We look for the pressure at which GaAlAs2 (P3m1) has a band gap of 2.31 eV. A deviation of up to 0.01 eV is accepted. The calculations use PBE0@PBE in GPAW. The crystal structures had been relaxed beforehand with a different method, PBE. The available settings are limited to 0, 0.5, 1, 1.5 and 2 GPa.

At 0 GPa, the first run gives 2.19 eV.

The first run was made at a setting at one end of the range, and its value was too low, so only settings on one side remain. The next run therefore uses 1 GPa, which gives 2.31 eV. The result lies within the tolerance. The search took two runs in total.